The goal is the pressure at which RbCl (rock salt) has a band gap of 5.759 eV, to within 0.040 eV. Each run uses SCAN in GPAW 26.7.0. Runs are possible only at 0, 1.5, 3, 4.5 and 6 GPa.

A first calculation at 0 GPa gives 5.526 eV. The result is too low, and the first run sat at the edge of the range. So only one direction is left. Running 3 GPa gives 5.964 eV. A straight line through the last two results points to 1.6 GPa. The nearest setting we can use is 1.5 GPa. It gives 5.769 eV. Close enough to the target of 5.759 eV. The search ends after three runs.

The table lists all runs in the order they were made.

| pressure (GPa) | band gap (eV) |
|---|---|
| 0 | 5.526 |
| 3 | 5.964 |
| 1.5 | 5.769 |